**Finding the pressure for a target lattice parameter a in GeSn (zinc blende)**

At which pressure does the lattice parameter a of GeSn (zinc blende) come to 6.112 Å, within 0.006 Å? This is answered with calculations in GPAW 26.7.0, using PBEsol. Calculations are available only at 0, 1, 2 and 4 GPa.

We begin with a run at 2 GPa. This gives 6.039 Å.

The last value was too low. It is known that pressure usually shortens the lattice parameters. We therefore try 1 GPa. With this setting the result is 6.073 Å.

Drawing a straight line through the last two results gives about −0.1 GPa for the target. The nearest setting available is 0 GPa. It yields 6.109 Å.

That meets the target of 6.112 Å. No further runs are needed.